# Matching a prescribed effective electron mass within a set of crystals of space group P-3m1

This section seeks, among 9 crystals of space group P-3m1, one whose effective electron mass is 0.34 mₑ within 0.02 mₑ. Each candidate is calculated in turn with r2SCAN in GPAW.

Values of the minimum direct gap, known from earlier calculations, are collected below for all candidates.

```
candidate  minimum direct gap (eV)
LaLuAl2O6                      4.4
Ca2PF                          0.7
Y2O3                           5.2
Cs2PtC2                        1.4
YBiO3                          2.7
K2PtC2                         1.1
CsMo2BiO8                      3.9
Na2PdC2                        1.1
Mg2ZnN2                        1.4
```

As earlier results for crystals of space group P-3m1 show, those with a larger minimum direct gap tend to have a larger effective electron mass, which serves as a guide in choosing candidates.

A first calculation for Ca2PF yields 0.28 mₑ.

Too low a result points to a larger minimum direct gap, and K2PtC2, at 1.1 eV, is calculated next, yielding 0.27 mₑ.

Contrary to expectation, the value for K2PtC2 moves away from the target. Clearly minimum direct gap is not the only factor, and the search continues. To bring the value up, the next candidate is Cs2PtC2, whose minimum direct gap is larger at 1.4 eV. The result is 0.34 mₑ.

This meets the target: Cs2PtC2 gives 0.34 mₑ, reached after three runs.